The formation energy of crystals that contain strontium: a search for a wanted value

Using VASP 6.6.1 with PBEsol, we calculate the formation energy of 8 crystals that contain strontium one at a time, until one reaches -1.761 eV/atom within 0.070 eV/atom. For every candidate the mean atomic mass is known in advance, as listed below.

```json
[
  {"candidate": "BaSr2Ti3O9", "structure": "P4/mmm", "mean atomic mass (u)": 40.01},
  {"candidate": "Sr3Ca3Nb2O8", "structure": "Fmmm", "mean atomic mass (u)": 43.56},
  {"candidate": "Sr3Ir2S7", "structure": "C2/m", "mean atomic mass (u)": 72.64},
  {"candidate": "SrEuTi2O6", "structure": "I-42m", "mean atomic mass (u)": 43.13},
  {"candidate": "Sr2CaRuO6", "structure": "I4/m", "mean atomic mass (u)": 41.24},
  {"candidate": "Sr2CaSe3", "structure": "P-3m1", "mean atomic mass (u)": 75.37},
  {"candidate": "Sr2PtSO6", "structure": "C2/m", "mean atomic mass (u)": 49.84},
  {"candidate": "Sr2RuS2O2", "structure": "Imm2", "mean atomic mass (u)": 53.20}
]
```

Earlier results for crystals that contain strontium show that those with a higher mean atomic mass mostly have a higher formation energy. We use this to guide the choice of candidates.

For Sr2CaRuO6, the first crystal we calculate, the formation energy is -2.287 eV/atom.

The result is below the target. We therefore choose a candidate with a higher mean atomic mass, namely Sr2PtSO6 at 49.84 u, and obtain -1.771 eV/atom.

Sr2PtSO6 meets the target with -1.771 eV/atom, against -1.761 eV/atom, after two runs.